Which of 10 films with (11-20) faces has an ionisation energy of 5.64 eV, within 0.06 eV? The ionisation energy is calculated with PBEsol in GPAW 26.7.0, one candidate at a time. The calculations start from structures that had been relaxed beforehand with PBE.

The table below collects the band gap of the candidates, as found in earlier calculations.

| candidate | crystal structure | film | band gap (eV) |
|---|---|---|---|
| Bi(11-20) | R-3m | 6.9 Å | 0.206 |
| GaBSb2(11-20) | R3m | 4.0 Å | 0.971 |
| CaBe2CS(11-20) | P3m1 | 6.9 Å | 1.973 |
| SiC(11-20) | wurtzite | 6.2 Å, H-capped | 3.276 |
| Si2GeSn(11-20) | P3m1 | 8.2 Å, H-capped | 1.237 |
| GaP(11-20) | wurtzite | 3.9 Å | 1.960 |
| AlGaAsN(11-20) | P3m1 | 7.2 Å | 0.465 |
| NaBiF4(11-20) | R-3m | 8.2 Å | 4.259 |
| AlN(11-20) | wurtzite | 7.8 Å | 2.684 |
| GaAlP2(11-20) | P3m1 | 7.8 Å | 1.776 |

In earlier results for films with (11-20) faces, a higher ionisation energy is mostly found together with a larger band gap. This helps in picking the next candidate.

The search starts with Si2GeSn(11-20), which gives an ionisation energy of 4.66 eV.

This is below the target, and AlN(11-20) is chosen next for its larger band gap of 2.684 eV. It yields 5.71 eV.

The result is too high. Turning to a smaller band gap, the next candidate is GaP(11-20) (1.960 eV), which gives 5.83 eV.

Against the rule of thumb, GaP(11-20) took the result further from the target. The band gap is therefore not all that matters, and the search proceeds. With the value too high, a candidate with a smaller band gap follows. GaAlP2(11-20), whose band gap is 1.776 eV, gives 5.66 eV.

With this, the search has found the crystal it was looking for after four runs.